Searching crystals of four elements for a target formation energy

The search is among 13 crystals of four elements. The target is a formation energy of -2.002 eV/atom, within 0.100 eV/atom. Calculations are made singly, with PBE in CP2K 2026.2.

For each candidate, mean nearest-neighbour distance has already been calculated. The results are given in the table.

| candidate | structure | mean nearest-neighbour distance (Å) |
|---|---|---|
| Li2TaNbO6 | Pmm2 | 1.94 |
| Si3GeSnC3 | Pm | 1.99 |
| ZnAlInO4 | R3m | 1.97 |
| GaIn5SbAs5 | P3m1 | 2.66 |
| Ge4Bi3SbTe10 | Pm | 2.88 |
| ZnSiSbP | Pmm2 | 2.42 |
| Hf2CoNi2Si4 | Imm2 | 2.40 |
| Ca2ScTaO6 | Pmm2 | 2.03 |
| Ti2SnPbSe6 | P4/mmm | 2.71 |
| ZnAl4CdO8 | F-43m | 1.96 |
| YScAl2N4 | Cmmm | 2.21 |
| BaSr2Hf3O9 | P-3m1 | 2.24 |
| AlInSbP | Pmm2 | 2.55 |

Earlier results are available for crystals of four elements. They show that those with a larger mean nearest-neighbour distance mostly have a higher formation energy, and the candidates are chosen accordingly.

First, Hf2CoNi2Si4 is calculated. The result is -0.306 eV/atom. The value is too high. The next candidate, Si3GeSnC3, has a smaller mean nearest-neighbour distance (1.99 Å). For it, 0.287 eV/atom is obtained. The result for Si3GeSnC3 does not follow the rule of thumb. It is further from the target. More than the mean nearest-neighbour distance must matter. The search continues. We are above the target, so we move to a smaller mean nearest-neighbour distance and take Li2TaNbO6 (1.94 Å). The result is -2.614 eV/atom. The value is too low. The next candidate, ZnAlInO4, has a larger mean nearest-neighbour distance (1.97 Å). For it, -2.002 eV/atom is obtained. This crystal meets the requirement. The search is finished after four runs.